At what biaxial strain in the (001) plane does RbBr (rock salt) have a band gap of 4.180 eV, to within 0.007 eV? I find out with calculations in Quantum ESPRESSO, using PBEsol. For this question I am restricted to runs at -1, 0, +1 and +2 %.

The run at 0 % comes first and gives 4.227 eV. This lies too high, but from one point I cannot tell which way the setting should move. A second run at +2 % gives 4.131 eV.

From the last two runs, a straight line points to about +1.0 %. At +1 %, the nearest available setting, the result is 4.178 eV. This result lies close enough to 4.180 eV, and the search ends after three runs.